The maximum zone-centre phonon frequency without LO shift should be 177.5 cm⁻¹, within 6.0 cm⁻¹. Candidates: 11 crystals with the half-Heusler structure that contain germanium, calculated in turn with PET-OMAD-S in UPET. Each candidate's mean atomic mass is known in advance, as follows:

| candidate | mean atomic mass (u) |
|---|---|
| LiGaGe | 50 |
| LiAlGe | 36 |
| InCuGe | 84 |
| TiPdGe | 76 |
| ZrPdGe | 90 |
| LiInGe | 65 |
| HfPtGe | 149 |
| LiTlGe | 95 |
| MgCdGe | 70 |
| ZrPtGe | 120 |
| MgInGe | 71 |

In earlier results for crystals with the half-Heusler structure that contain germanium, mean atomic mass and maximum zone-centre phonon frequency without LO shift mostly move in opposite directions: a higher mean atomic mass goes with a lower maximum zone-centre phonon frequency without LO shift. The next candidate is chosen on that basis.

1. First candidate: ZrPdGe, maximum zone-centre phonon frequency without LO shift 213.4 cm⁻¹.
2. Above target. Next is ZrPtGe, with a higher mean atomic mass of 120 u: 210.7 cm⁻¹.
3. The result is too high. Moving to a higher mean atomic mass, HfPtGe at 149 u gives 180.8 cm⁻¹.

The result is close enough to 177.5 cm⁻¹, and the search ends with this crystal.